The aim is to find, among 12 crystals of space group R-3m that contain vanadium, one with a transverse speed of sound of 2.1 km/s to within 0.1 km/s. I compute the transverse speed of sound for one candidate at a time using PET-OMat-S in UPET. For guidance, the table below gives the known mean atomic mass of each candidate.

| candidate | mean atomic mass (u) |
|---|---|
| Zr2VMn4W | 79.62 |
| TaVB2 | 63.38 |
| Ti2VMn4W | 68.78 |
| Hf2VMn4W | 101.44 |
| Ta4VC5 | 83.48 |
| V2PN | 36.72 |
| HfTi2V2N5 | 44.61 |
| Hf4VN5 | 83.49 |
| VCoSi4 | 37.04 |
| LiVTe2 | 78.27 |
| V7Fe6 | 53.20 |
| Ta6V7 | 110.95 |

I guide the selection by a trend seen in earlier results for crystals of space group R-3m that contain vanadium: a higher mean atomic mass mostly comes with a lower transverse speed of sound.

1. I start with Hf4VN5, whose transverse speed of sound comes out as 3.3 km/s.
2. The result exceeds the target. I therefore choose Ta6V7, whose mean atomic mass is higher at 110.95 u, and obtain 2.1 km/s.

The value agrees with 2.1 km/s within the tolerance, so this crystal is the answer to the search.